**A crystal of required mean nearest-neighbour distance, sought among crystals that contain tellurium**

Among 8 crystals that contain tellurium, one is sought whose mean nearest-neighbour distance lies within 0.0100 Å of 2.1105 Å. The mean nearest-neighbour distance is obtained candidate by candidate from MACE-MPA-0+D3(BJ) calculations in MACE.

The following table gives the known mean atomic mass of every candidate.

<table>
<tr><th>candidate</th><th>structure</th><th>mean atomic mass (u)</th></tr>
<tr><td>CdHgTeSe</td><td>R3m</td><td>129.89</td></tr>
<tr><td>Mg2Cd4Te3Se3</td><td>P3m1</td><td>93.16</td></tr>
<tr><td>MnCdTe2</td><td>Cm</td><td>105.64</td></tr>
<tr><td>TeBr2</td><td>rutile</td><td>95.80</td></tr>
<tr><td>In4Te3S3</td><td>Cm</td><td>93.83</td></tr>
<tr><td>In3Sb3Te8Se</td><td>Cm</td><td>120.63</td></tr>
<tr><td>SnTeO4</td><td>Cmmm</td><td>51.72</td></tr>
<tr><td>Bi3Sb3Te6Se2S</td><td>Cm</td><td>129.85</td></tr>
</table>

Among crystals that contain tellurium, a higher mean atomic mass has mostly gone with a larger mean nearest-neighbour distance in earlier results, and the choice is guided by this. For Bi3Sb3Te6Se2S, the first candidate, the mean nearest-neighbour distance comes out at 2.9958 Å. With the result above the target, SnTeO4 follows, having a mean atomic mass of 51.72 u, which is lower. Its result is 2.1107 Å. That result is within the tolerance, and this crystal is therefore the one sought.